Calculations with PBE, run in VASP 6.6.1, were used to find the share of As replaced by P that brings the lattice parameter c of Al5GaAs6 (Pmm2) to 5.609 Å, allowing a deviation of 0.010 Å. For this question the available runs cover 0, 16.7, 50, 83.3 and 100 % only.

The first run, at 0 %, gives 5.726 Å.

Too high at the extreme setting, so the next run moves inward. At 50 % the result is 5.613 Å. The result lies within the allowed deviation from the target, so the search ends after two runs.